Adjustment of share of Mg replaced by Cd to obtain a prescribed volume per atom for MgCu2 (I4_1/amd)

This section describes a search for the share of Mg replaced by Cd that brings the volume per atom of MgCu2 (I4_1/amd) to 14.97 Å³, with a tolerance of 0.02 Å³. All runs use MACE-MPA-0 in MACE. Calculations can be performed only at 0, 25, 50, 75 and 100 %.

The initial setting is 50 %, for which the calculation gives 14.70 Å³. As the value falls short of the target and the direction of change is not yet known, a further run at 0 % is carried out. It yields 14.57 Å³. The direction of the last step was incorrect. A run in the opposite direction, at 100 %, gives 14.96 Å³. The search therefore ends, the target of 14.97 Å³ having been reached within the tolerance after three runs.